### Adjusting the strain along [0001] under uniaxial stress until ScAl2GaO6 (P-3m1) has the required uniaxial stress

Goal: find the strain along [0001] under uniaxial stress at which ScAl2GaO6 (P-3m1) has a uniaxial stress of 4.21 GPa (±0.80 GPa). All runs used PET-OMat-S in UPET 0.3.1. Runs are only available at -3, -1.5, +1.5 and +3 %.

I started at -1.5 % and got -3.87 GPa. More stretching needs more tensile stress. With the current value too low, that points to +1.5 %, and the run there gives 3.93 GPa. This is within the tolerance, and the search is done.